### Finding a crystal with a given volume per atom among crystals that contain antimony

Among 14 crystals that contain antimony, we looked for one with a volume per atom of 29.065 Å³, allowing 0.700 Å³, and evaluated the candidates one by one with PBE+D3(BJ) in VASP.

Below, each candidate is shown with its known mean atomic mass.

| candidate | mean atomic mass (u) |
|---|---|
| InSb3Te5Se (Cm) | 119.71 |
| Sb2O5 (Cmcm) | 46.22 |
| Sb2Te2ICl (P3m1) | 110.18 |
| Bi3Sb3Te5Se4 (Cm) | 129.74 |
| Mg6SbAsP2 (C2/m) | 40.45 |
| Sb10S3 (R-3m) | 101.06 |
| Al2SbAs (P3m1) | 62.66 |
| AlIn4SbAs2P2 (C2) | 81.98 |
| BiSbTeSe2 (P2/m) | 123.26 |
| Al3SbAs2 (I-4m2) | 58.76 |
| AlB7Sb2N6 (Pm) | 26.89 |
| InBSbN (P-6m2) | 65.35 |
| RuSbBr6 (P-31m) | 87.78 |
| GaSb (zinc blende) | 95.74 |

The choice is guided by earlier results for crystals that contain antimony, in which a higher mean atomic mass mostly came with a larger volume per atom.

The search began with InBSbN, with a result of 19.171 Å³. This is too low, so we turned to a crystal with a higher mean atomic mass: BiSbTeSe2, whose mean atomic mass is 123.26 u, gives 28.981 Å³. This lies within the tolerance around the target of 29.065 Å³, so this crystal is the one sought, found after two runs.